# Searching crystals of space group F-43m for a wanted minimum direct gap

This section looks for a crystal among 11 crystals of space group F-43m whose minimum direct gap is 1.7 eV, give or take 0.1 eV. Candidates are calculated one by one with r2SCAN in VASP 6.6.1.

Earlier calculations give the formation energy of each candidate, as listed below.

| candidate | formation energy (eV/atom) |
|---|---|
| TiAl2Ru | -0.640 |
| LiTiAlPd | -0.623 |
| HfAl2Ru | -0.563 |
| CsRbAl2Cl6 | -1.709 |
| KLaHfTiO6 | -3.450 |
| NaLaCo4O8 | -1.749 |
| MgSc4ZnO8 | -3.409 |
| LaTiAlGeO6 | -2.931 |
| NaHfNbPbO6 | -2.797 |
| SrCaHfTiO6 | -3.552 |
| ZrAl2Ru | -0.580 |

Looking at earlier results for crystals of space group F-43m, a higher formation energy usually comes with a smaller minimum direct gap. The search makes use of this.

1. We begin with ZrAl2Ru, whose minimum direct gap comes out as 0.5 eV.
2. With the result below the target, we try NaLaCo4O8, whose formation energy of -1.749 eV/atom is lower. Its result is 1.8 eV.

It therefore matches the target of 1.7 eV, and the search is complete.